Out of 13 films that contain germanium, one with a work function of 4.3 eV is sought, within 0.1 eV. Each candidate is calculated in turn with r2SCAN in VASP.

For each candidate, the mean nearest-neighbour distance is already known from previous calculations. The table lists these values.

```
candidate        crystal structure   film  mean nearest-neighbour distance (Å)
GeC5(11-20)                   P3m1  4.1 Å                               1.5255
NiRuSiGe(001)                 P2_1  9.3 Å                               2.3697
CoGe(001)                    P2_13  4.6 Å                               2.3229
Cu2GeSe3(100)                 Imm2  6.0 Å                               2.3519
Si2GeC(110)                  I-42d  7.0 Å                               1.9778
W2MoSi4Ge2(010)               C2/m  6.9 Å                               2.5373
TiNiGe2(100)                Pmn2_1  3.9 Å                               2.4393
Ru2SiGe(001)                  P2_1  4.8 Å                               2.4304
HfNiGe2(100)                Pmn2_1  3.9 Å                               2.4001
IrGe(010)                     Pnma  7.1 Å                               2.4155
LaNi2Ge2(100)               I4/mmm  8.3 Å                               2.4527
PtRuSiGe(100)                 P2_1  9.6 Å                               2.4787
Ti2Ni2SiGe(010)             P2_1/m  5.5 Å                               2.3787
```

In films that contain germanium, as earlier results show, the work function mostly falls as the mean nearest-neighbour distance rises: a larger mean nearest-neighbour distance goes with a smaller work function. This guides the search. First comes Si2GeC(110), with a work function of 4.7 eV. Too high. The search moves to a larger mean nearest-neighbour distance and takes CoGe(001) (2.3229 Å). Its result is 4.6 eV. Since the value is too high, W2MoSi4Ge2(010) is chosen next for its larger mean nearest-neighbour distance, 2.5373 Å. It gives 4.3 eV. That settles it: this is the crystal that was looked for.